From a set of 13 crystals that contain niobium, a crystal with a density of 8.13 g/cm³ is sought, with a tolerance of 0.20 g/cm³. The density is computed for one candidate at a time using rev-vdW-DF2 in CP2K.

For all candidates, the mean atomic mass is available in advance. The values are as follows.

```
candidate           mean atomic mass (u)
NbAsP (Cm)                            66
NbPC2 (P6_3mc)                        37
NbW2MoS8 (Pmm2)                       68
Nb2ReWS8 (Pmm2)                       68
NbVW2Si5 (Cm)                         72
Nb6InPb (Pm-3)                       110
NbRu (CsCl type)                      97
TaNbC2 (R-3m)                         74
NbSbI4Cl4 (Imm2)                      86
TiNbW2Si4 (Pmm2)                      78
TiNbPb2O6 (P4/mmm)                    65
TiNbVSi6 (P2)                         40
NbW3Se8 (Pm)                         106
```

Previous calculations on crystals that contain niobium show a tendency for the density to be higher when the mean atomic mass is higher. This tendency informs the choice of the next candidate. The search begins with TaNbC2. Its density is calculated to be 11.06 g/cm³. As the result is too high, a candidate with a lower mean atomic mass is taken next. For TiNbVSi6 (40 u), the calculation gives 4.76 g/cm³. On a linear estimate from the last two results, the target corresponds to a mean atomic mass of about 58 u. The candidate nearest to this is TiNbPb2O6, at 65 u, and the calculation gives 8.22 g/cm³. The value agrees with the target of 8.13 g/cm³ within the tolerance, so this crystal is the one being looked for.